## Going through crystals of 5 elements for one with the wanted volume per atom

We want a crystal with a volume per atom of 24.83 Å³, within 0.90 Å³, from a list of 13 crystals of 5 elements. Method: PBE, program: GPAW 26.7.0, one candidate per run. For guidance, the mean atomic mass of each candidate, already known:

| candidate | structure | mean atomic mass (u) |
|---|---|---|
| BaTiSnPbO6 | F-43m | 60.71 |
| NaLiNbPS6 | R3 | 34.62 |
| Al3In3Bi3As2P | Cm | 102.76 |
| NaLi2HfCuSe4 | P-42m | 66.09 |
| Cs2LaYZn2Te6 | C2/m | 115.83 |
| KLaHfTiO6 | F-43m | 50.04 |
| BaNaTiBiO6 | F-43m | 51.32 |
| CsRbSnBr4Cl2 | I-4m2 | 80.84 |
| NaLiTaNbS6 | R3 | 49.61 |
| Na2AgAuTeSe | Pmm2 | 92.90 |
| Zn4Hg4Te3SeS4 | P3m1 | 103.37 |
| BiSbAsPO10 | P1 | 42.62 |
| ZnCu4HgSi2Se8 | C2 | 75.51 |

In earlier results for crystals of 5 elements, those with a higher mean atomic mass mostly showed a larger volume per atom. So we lean on the mean atomic mass when choosing.

First candidate: Zn4Hg4Te3SeS4, with a volume per atom of 27.33 Å³.

The last result is above the target, so the search moves to a lower mean atomic mass. Na2AgAuTeSe, with 92.90 u, gives 24.20 Å³.

This one fits 24.83 Å³ within the tolerance, so the search ends here after two runs.